For 12 crystals that contain boron, the aim was to find one with a longitudinal speed of sound of 7.108 km/s, within 0.200 km/s. The longitudinal speed of sound was obtained one candidate at a time, with SevenNet-0 in SevenNet 0.13.0.

For each candidate, the mean atomic mass, which was known beforehand, is given in the following table.

\begin{tabular}{lrr}
\hline
candidate & structure & mean atomic mass (u) \\
\hline
TaNbB2O8 & I-4m2 & 35 \\
Ca3BPO3 & P6\_3/mmc & 26 \\
AlIn3BP5 & Cm & 54 \\
GaB4AsP4 & R3m & 31 \\
TlCu2BSe4 & I-4 & 82 \\
GaIn2BAs4 & Pm & 76 \\
Al2B3Sb5 & Imm2 & 70 \\
Al4GaB3As8 & Cm & 51 \\
La2BC3 & Amm2 & 54 \\
In2BAs3 & P3m1 & 78 \\
AlB4As4N & R3m & 38 \\
YZrB4 & Immm & 37 \\
\hline
\end{tabular}

Earlier results for crystals that contain boron show that those with a higher mean atomic mass mostly have a lower longitudinal speed of sound, and this was used to guide the choice of candidates.

1. First, AlB4As4N was calculated, with a result of 6.627 km/s.
2. To bring the result up, GaB4AsP4 was taken next, as its mean atomic mass of 31 u is lower. It gave 7.063 km/s.

This agrees with the target of 7.108 km/s within the tolerance, and the search was concluded with this crystal. In total, two runs were made.